**Picking out one of the crystals of the CsCl type by its bulk modulus**

Among 12 crystals of the CsCl type, we look for one with a bulk modulus of 155.2 GPa, within 8.0 GPa. We calculate candidates one by one with PET-OMAD-S in UPET.

The table lists the volume per atom of every candidate, taken from earlier calculations.

| candidate | volume per atom (Å³) |
|---|---|
| YCu | 20.069 |
| LiPb | 21.601 |
| TiOs | 14.336 |
| CrMo | 13.285 |
| YHg | 24.588 |
| AlIr | 13.353 |
| LaCu | 22.890 |
| YIn | 25.432 |
| AlNi | 11.735 |
| LuRu | 17.757 |
| BePd | 10.956 |
| CsBr | 38.059 |

The choice follows a trend seen in earlier results for crystals of the CsCl type. Those with a larger volume per atom mostly have a lower bulk modulus. We start with LiPb, whose bulk modulus comes out at 33.7 GPa. The result falls short, so we pick BePd, whose volume per atom is smaller at 10.956 Å³. We obtain 174.5 GPa. A linear estimate from the last two results points to a volume per atom of about 12.415 Å³. We take AlNi, at 11.735 Å³ the closest remaining candidate, and obtain 155.6 GPa. So this is the crystal we want. The search takes three runs in total.